## Determination of the number of layers that gives GeSnSe2 (Pmc2_1) a specified band gap

For GeSnSe2 (Pmc2_1), the number of layers is sought at which the band gap equals 0.77 eV within a tolerance of 0.05 eV. The band gap is calculated with LDA using GPAW 26.7.0. The underlying structures are those obtained from an earlier relaxation with rVV10. Calculations are available only at 1, 2, 3 and 5 layers.

The first run, at 1 layer, gives 1.02 eV.

A value that is too high at the very edge of the range leaves only one direction open. Accordingly, 2 layers is tried next, with a result of 0.77 eV. The result meets the target of 0.77 eV within the tolerance, so the search stops after two runs.